The volume per atom of FeNi2Ge (P4/mmm) should come to 11.458 Å³, within 0.020 Å³. The question is which biaxial strain in the (001) plane achieves this. Runs with SevenNet-0 in SevenNet 0.13.0 are used to find out. Only -2, -1, 0, +1 and +2 % can be used. Other settings are not available for runs.

At 0 %, the first calculation gives 11.674 Å³. The value so far is too high. It is known that stretching a crystal usually gives it more volume. The next setting is therefore −1 %. It gives 11.568 Å³. A linear estimate from the last two runs points to about −2.0 %. The closest setting that can be used is −2 %. The result there is 11.460 Å³. That is close enough to 11.458 Å³. No further runs are needed.